The question here is which of 11 crystals of two elements has a transverse speed of sound of 1.482 km/s, within 0.060 km/s. The transverse speed of sound is calculated for one candidate at a time with PET-OMat-S in UPET 0.3.1. The table below lists the volume per atom of each candidate, taken from earlier calculations.

```
candidate            volume per atom (Å³)
CuI (zinc blende)                   27.84
ZrCu (CsCl type)                    17.40
V8Pt (I4/mmm)                       13.61
SrPd2 (cubic Laves)                 20.82
IrSn (P6/mmm)                       20.48
Ru8W (I4/mmm)                       14.09
PtMo3 (Pm-3n)                       15.66
CoAu4 (I4/m)                        16.79
AlPd7 (Fm-3m)                       15.07
Zr10Pb7 (P-31m)                     23.86
Co5Cu (P2/m)                        11.01
```

Earlier results for crystals of two elements show that those with a larger volume per atom mostly have a lower transverse speed of sound. This guides the choice among the candidates.

For Ru8W, the first candidate, the transverse speed of sound comes out as 3.399 km/s. Next comes CuI, chosen for its larger volume per atom of 27.84 Å³ because the last result was too high, and it yields 1.451 km/s. This crystal is therefore the one that was sought.